### Adjusting biaxial strain in the (001) plane to set the density of TaAl3 (I4/mmm)

Target: a density of 6.75 g/cm³ (tolerance 0.02 g/cm³) for TaAl3 (I4/mmm), adjusted through the biaxial strain in the (001) plane. Method: PBEsol, the unnamed code. Within this data set, the setting takes the values -1, 0, +1 and +2 % only.

The initial calculation at 0 % yields 6.98 g/cm³.

It is known that stretching a crystal usually lowers its density. As the value so far is too high, the next run used +2 % and yielded 6.76 g/cm³. With this result inside the tolerance, the search is complete. It required two runs.